Dependence of the in-plane stress of FeO (rock salt) on biaxial strain in the (001) plane

At which biaxial strain in the (001) plane does the in-plane stress of FeO (rock salt) come to -3.5 GPa, within 0.3 GPa? The question is addressed by calculations with PBEsol, carried out in VASP. Because the runs were restricted to -1, -0.5, +0.5 and +1 %, intermediate settings are not considered here.

For the first run, at +0.5 %, the value obtained is 1.5 GPa.

It is known that more stretching needs more tensile stress. With the current value too high, the search therefore continues at -1 %, where the result is -3.3 GPa. The result is close enough to the target value of -3.5 GPa, so the search ends after two runs.